Volume per atom of W4Mo (Fmmm) as a function of biaxial strain in the (100) plane

Sought: the biaxial strain in the (100) plane that gives W4Mo (Fmmm) a volume per atom of 15.72 Å³ ± 0.02 Å³. Method: EAM. Program: LAMMPS. Calculations are available only at -1.5, -1, -0.5 and 0 %.

The search begins at 0 % with a result of 15.84 Å³. It is known that stretching a crystal usually gives it more volume. As the value so far is too high, the search continued with −1 %. The result was 15.66 Å³. A straight line through the last two results puts the target near −0.67 %. At −0.5 %, the nearest setting available, the value is 15.75 Å³. The target 15.72 Å³ lies between the results for −1 % and −0.5 %, which are adjacent settings. Neither is within the tolerance. Of the two, −0.5 % is closer (15.75 Å³). A straight line between them gives about −0.67 % for the target.